Aim: find the biaxial strain in the (001) plane at which Mg3Br4F2 (I4/mmm) has a minimum direct gap of 6.840 eV, within 0.009 eV, using GLLB-SC in GPAW 26.7.0. Relaxation of the structures was done earlier with PBEsol, not with the method used here. Settings are limited to -1.2, 0, +1.2 and +2.4 %.

Starting at 0 % gives 6.779 eV. The result is too low. To find the direction, a second run is made at +2.4 %, which gives 6.651 eV. The linear estimate from the last two runs is about -1.1 %, so the next run is at -1.2 %, the nearest setting: 6.835 eV. This meets the target of 6.840 eV within tolerance, and no further runs are needed.

The table lists every run from this page in the order it was made.

| strain (%) | minimum direct gap (eV) |
|---|---|
| 0 | 6.779 |
| 2.4 | 6.651 |
| -1.2 | 6.835 |